### Selecting from crystals that contain copper a crystal with a wanted volume per atom

Among 13 crystals that contain copper, we seek a volume per atom of 10.37 Å³, within 0.70 Å³. Each trial is one LDA calculation in SIESTA. For each candidate, the mean atomic mass is given:

| candidate | structure | mean atomic mass (u) |
|---|---|---|
| AlCuO2 | R3m | 31 |
| AlCuSb4Te8 | C2/m | 114 |
| BaCu3O4 | Cmmm | 49 |
| LiAlCu2 | Heusler | 40 |
| CdCu2SnSe3S | Cm | 78 |
| Y3ScCu4 | Im-3m | 71 |
| GaCuI4 | C2/m | 107 |
| Al2CoCu | P4/mmm | 44 |
| ZrInCu2 | Heusler | 83 |
| InCu3Au3Sn | Pmm2 | 127 |
| InCoCuAu | F-43m | 109 |
| CuAg4AuSn2 | Amm2 | 116 |
| CuAsH4 | Cmmm | 24 |

Earlier results for crystals that contain copper show mean atomic mass and volume per atom mostly rising together: a higher mean atomic mass, a larger volume per atom. The next candidate is chosen accordingly.

1. The first candidate is CuAsH4, with a volume per atom of 8.50 Å³.
2. The result is below the target, so we move to a higher mean atomic mass and take AlCuO2, at 31 u. Result: 10.63 Å³.

So AlCuO2 is the crystal sought: 10.63 Å³, found after two runs.